For YNb6Sn6 (P6/mmm), the density should reach 7.875 g/cm³, within 0.020 g/cm³. The share of Nb replaced by V needed is found with PET-OMAD-S in UPET. The choice is limited to 0, 16.7, 66.7, 83.3 and 100 %, since runs are possible only there.

Starting at 66.7 %, the value is 8.019 g/cm³. The result lies above the target, and one run cannot tell which way to move. Trying 100 % gives 7.870 g/cm³.

This is within the tolerance, so the search ends after two runs. By interpolation, the value 7.875 g/cm³ itself lies at about 98.9 %.